# Matching a target formation energy within a set of crystals of four elements

We want to find, among 11 crystals of four elements, one with a formation energy of -1.1302 eV/atom (within 0.0900 eV/atom). Each candidate is calculated in turn using PBE in VASP 6.6.1. For each candidate we already have the mean nearest-neighbour distance from earlier calculations:

| candidate | structure | mean nearest-neighbour distance (Å) |
|---|---|---|
| GaInTeSe | P2/m | 2.915 |
| InCoAu2Sb | P3m1 | 2.745 |
| EuGa2Se2S2 | Pm | 2.466 |
| CaSnB2O6 | R-3 | 1.559 |
| Ta2SbPS2 | Cm | 2.516 |
| TaNbV2O8 | Imm2 | 1.981 |
| Al2RuBiO6 | R3 | 1.952 |
| AlCoNiPt | Pmmm | 2.594 |
| VMn2BiO7 | Cm | 1.860 |
| BaSr2Zr3O9 | Cmmm | 2.256 |
| Al3InAs3P | R3m | 2.475 |

To choose the next candidate, it helps that for crystals of four elements a larger mean nearest-neighbour distance has mostly gone with a higher formation energy in earlier results.

For the first calculation I took AlCoNiPt. The result is -0.4667 eV/atom. Since the result is too high, I moved to a crystal with a smaller mean nearest-neighbour distance, namely BaSr2Zr3O9 (2.256 Å), which gives -3.2889 eV/atom. Drawing a straight line through the last two points, the target corresponds to a mean nearest-neighbour distance near 2.515 Å. The nearest remaining crystal is Ta2SbPS2 (2.516 Å), which gives -0.5892 eV/atom. From a straight line through the two most recent results, the target should sit at a mean nearest-neighbour distance of about 2.464 Å. The best match left is EuGa2Se2S2 at 2.466 Å, giving -1.0679 eV/atom. With this result the crystal counts as a match for -1.1302 eV/atom, and no further candidates need to be checked.